The density of states near the Fermi level of 12 films that contain zirconium is calculated one by one with PBEsol (VASP 6.6.1) until one reaches 1.22 states/eV per atom within 0.02 states/eV per atom. Candidates with their mean nearest-neighbour distance, as calculated before:

| candidate | crystal structure | film | mean nearest-neighbour distance (Å) |
|---|---|---|---|
| ZrVWC2(11-20) | R3m | 9.3 Å | 2.0566 |
| ZrNbCN(11-20) | R3m | 9.6 Å | 2.1448 |
| Zr2Hf3Si10(001) | – | 9 Å, Zr at the surface | 2.5215 |
| ZrHfNi2(010) | – | 10 Å, Hf at the surface | 2.5979 |
| ZrCo2Sn(110) | Heusler | 6.6 Å | 2.5709 |
| ZrWC(11-20) | P3m1 | 4.7 Å | 2.0905 |
| Zr2ZnAl2Ni(010) | C2/m | 5.7 Å | 2.5594 |
| ZrRuP(010) | Pnma | 7.7 Å | 2.4619 |
| Zr2Ir(101) | I4/mcm | 6.4 Å | 2.6534 |
| ZrHfTi2N4(100) | I4/mmm | 11.0 Å | 2.1359 |
| Zr2InNi2(100) | P4/mbm | 10.7 Å | 2.5756 |
| ZrHfN2(10-10) | R-3m | 3.7 Å | 2.1272 |

Earlier results for films that contain zirconium show that a larger mean nearest-neighbour distance mostly goes with a higher density of states near the Fermi level. This guides the choice of candidates here.

Run 1, ZrNbCN(11-20): density of states near the Fermi level 0.31 states/eV per atom.

To bring the result up, Zr2Ir(101) is calculated next, with a larger mean nearest-neighbour distance of 2.6534 Å. It gives 1.21 states/eV per atom.

This is the crystal sought. Search closed.